Selecting among crystals that contain antimony by mean nearest-neighbour distance

We screened 12 crystals that contain antimony for a mean nearest-neighbour distance of 2.641 Å, within 0.030 Å, by calculating one candidate at a time with r2SCAN+D4 in VASP.

The following table contains the mean atomic mass of all candidates, which was known in advance.

| candidate | structure | mean atomic mass (u) |
|---|---|---|
| InAlSb2 | P3m1 | 96 |
| AlSb | zinc blende | 74 |
| Li2AgSb | F-43m | 61 |
| AlGa4Sb3N2 | R3m | 70 |
| Sb2S3 | R-3m | 68 |
| LaSb | rock salt | 130 |
| Al2SbP | P3m1 | 52 |
| Sb2Te3 | R-3m | 125 |
| BiSbTe2Se | R3m | 133 |
| GaSb3Te2Se2S2 | Cm | 91 |
| Ga2SbN | P-4m2 | 69 |
| GaSb | R-3m | 96 |

Candidates were chosen according to earlier findings for crystals that contain antimony, in which a higher mean atomic mass mostly accompanied a larger mean nearest-neighbour distance. We began with Sb2Te3, which gave 3.035 Å. Since the value exceeded the target, the next candidate was chosen with a lower mean atomic mass. The calculation for GaSb3Te2Se2S2 (91 u) yielded 2.646 Å. This value fell within the tolerance, so the crystal was accepted and the search was concluded.